Target: a mean nearest-neighbour distance of 2.5468 Å (tolerance 0.0020 Å) for TiMoSi4 (Amm2), to be reached by adjusting the biaxial strain in the (001) plane. Method PBE, code VASP. Runs are possible at 0, +1, +2 and +3 % only.

Starting at +2 % gives 2.5314 Å.

Because stretching a crystal usually moves its atoms apart, a value that is too low calls for a move toward +3 %. That run gives 2.5468 Å. This is within the tolerance, and the search ends after two runs.